**A search over pressure for a chosen density of Cu (fcc)**

This search concerned the pressure needed for Cu (fcc) to reach a density of 9.31 g/cm³, within 0.02 g/cm³. The density was calculated with PBEsol, using VASP 6.6.1. Runs could be performed only at 0, 1.5, 3 and 6 GPa.

At 3 GPa, the first run gave 9.47 g/cm³. The result up to this point had been too high. As pressure raises the density, 0 GPa lay on the side that should correct this, and it gave 9.31 g/cm³. This met the target within the tolerance, which concluded the search.